Which biaxial strain in the (001) plane gives SiGe5N8 (Pm) a strain normal to the plane of -1.3 %, within 0.1 %? Calculations with PBEsol in VASP 6.6.1 settle this. We pick the answer from -1.5, -0.75, +0.75 and +1.5 %, because those are the only settings we can run.

Our first run uses +0.75 % and returns -0.6 %. So far the result is too high. We know that a crystal that is stretched in a plane usually gets thinner across it, so the next run uses +1.5 % and gives -1.2 %. With this result inside the tolerance, the search is complete.